**Matching a target density within a set of crystals of space group P1**

Among 11 crystals of space group P1, one with a density of 5.2 g/cm³, within 0.1 g/cm³, is to be found. Candidates are calculated one at a time with PET-OMat-S in UPET 0.3.1.

Known in advance for all candidates is the mean atomic mass, given in the following table.

```
candidate,mean atomic mass (u)
AlGaIn3Sb5,105.00
In12BiSb2As3P6,93.37
MgZnCd2Te3S,91.17
Al2GaInSb4,90.69
ZnCd5W2N8,69.20
AlBP2,24.93
Ga6Sb2AsP3,69.14
Si6Ge3Sn2C,52.99
Al3GaIn4As4P4,64.60
AlGa5Sb2As4,76.57
Y2Al3GaN6,34.38
```

Previous results for crystals of space group P1 indicate that a higher mean atomic mass mostly comes with a higher density. Candidates were chosen with this in mind.

The search starts with Al2GaInSb4, for which a density of 4.8 g/cm³ is obtained.

Since the last value falls short of the target, a candidate with a higher mean atomic mass is chosen. AlGaIn3Sb5 (105.00 u) gives 5.2 g/cm³.

The target of 5.2 g/cm³ is met by this crystal. The search is complete after two runs.